The target is a longitudinal speed of sound of 3.836 km/s, within 0.090 km/s, among 11 crystals that contain sulfur. Each candidate's longitudinal speed of sound is calculated in turn with MACE-MPA-0 in MACE.

Each candidate's mean atomic mass is known beforehand and listed here.

| candidate | structure | mean atomic mass (u) |
|---|---|---|
| ZnHg3S4 | P6_3mc | 99.42 |
| Sr4SeS3 | Pm-3m | 65.70 |
| Zn3Cd5S8 | Cm | 63.42 |
| NaLi4Ag3S4 | P-43m | 41.88 |
| Cd4Te2SeS | P3m1 | 101.98 |
| MgCd2HgS4 | P1 | 72.24 |
| Cr4InCuS8 | F-43m | 45.92 |
| AlGaS3 | R-3 | 38.58 |
| MgGeS3 | R-3 | 38.62 |
| GeSnSeS | P4/mmm | 75.59 |
| Nb2S5 | I4/mmm | 49.44 |

In earlier results for crystals that contain sulfur, the longitudinal speed of sound was mostly lower where the mean atomic mass was higher. I took this as the guide for the search.

NaLi4Ag3S4 comes first. The calculation gives 4.189 km/s. The result is above the target, so I took Nb2S5, with a higher mean atomic mass of 49.44 u. It gives 5.250 km/s. Contrary to expectation from mean atomic mass, the result for Nb2S5 lies further from the target. The search continues with another candidate. Since the value is too high, the next choice is MgCd2HgS4, whose mean atomic mass is higher at 72.24 u. The result is 3.856 km/s. This is the crystal I was looking for, so the search ends here.